**Memo: biaxial strain in its plane needed to reach a target film height for Si3C5 (single layer)**

Question: at which biaxial strain in its plane does the film height of Si3C5 (single layer) reach 3.10 Å, within 0.01 Å? Calculations with LDA in CP2K are used to answer it. Only the following settings can be checked: -1.6, -0.8, 0, +0.8 and +1.6 %.

Run 1 was made at 0 % and gave 3.15 Å. Since the value is too high and the direction is not yet known, a second run was made at −1.6 %. It gives 3.21 Å. A straight line through the last two runs reaches the target at about +1.33 %. The nearest available setting is +1.6 %, which gives 3.10 Å. This lies within tolerance of the target of 3.10 Å, and the search ends after three runs.